**Search for the thickness of a film with (11-20) faces at which CoPd (WC type) reaches a given mean nearest-neighbour distance**

The search looks for the thickness of a film with (11-20) faces that brings the mean nearest-neighbour distance of CoPd (WC type) to 2.553 Å within 0.003 Å, using MEAM calculations in LAMMPS. Runs are possible only at 4, 5.3, 6.6 and 7.9 Å.

The first run, at 4 Å, gives 2.513 Å.

The value from the first run, made at an end of the range, is too low. The settings left all lie on one side. The next run uses 5.3 Å and yields 2.553 Å. The result lies within the tolerance of the target, and the search stops after two runs.